Matching a desired ionisation energy across films that contain silicon

To find a crystal among 12 films that contain silicon with an ionisation energy of 8.935 eV (within 0.100 eV), candidates were calculated one after another at the rSCAN level using VASP. All calculations were carried out on structures that had been relaxed beforehand using PBEsol. From earlier calculations, the band gap is available for all candidates. These values are listed below.

| candidate | crystal structure | film | band gap (eV) |
|---|---|---|---|
| Si5Sn(100) | I-4m2 | 7.9 Å, H-capped | 1.04 |
| Si2SeO3(0001) | – | 7 Å, Se at the surface | 2.80 |
| SiC(110) | zinc blende | 9.2 Å, H-capped | 2.42 |
| TiSiN2O(010) | Cc | 11.6 Å | 2.14 |
| SiO2(0001) | P3_221 | 7.3 Å | 4.18 |
| Si3Ge(100) | Fmm2 | 11.7 Å, H-capped | 1.03 |
| ZnSiAs2(110) | I-42d | 7.9 Å | 0.73 |
| Si2GeN4(010) | P2_1/m | 7.4 Å | 1.29 |
| TiSiO4(001) | P2_1 | 4.8 Å | 1.21 |
| Si2GeSn(11-20) | R3m | 8.2 Å, H-capped | 1.43 |
| ZrSi3O8(100) | Cmmm | 9.1 Å | 2.50 |
| NaSi2(001) | P4_132 | 6.4 Å | 0.32 |

The choice among the candidates is guided by earlier results for films that contain silicon, in which a larger band gap mostly came with a higher ionisation energy.

We began with Si2GeN4(010), whose ionisation energy comes out as 6.148 eV. Being too low, this led us to a candidate with a larger band gap, namely SiO2(0001) (4.18 eV), for which the calculation gives 8.905 eV. As this value agrees with 8.935 eV within the tolerance, this is the crystal sought, and the search ends here.